At what pressure does W (bcc) reach a Drude plasma energy of 7.530 eV, within 0.010 eV? I addressed this with a series of PBE+rVV10L calculations in VASP 6.6.1. Calculations can be carried out only at the following settings: 0, 2, 4 and 6 GPa.

I started the search at 6 GPa, which gave 7.673 eV. Starting from an extreme setting gave a value that was too high. With every remaining setting on one side, 2 GPa was tried next, and the result was 7.536 eV. The result agrees with the target within the tolerance, and the search was complete after two runs.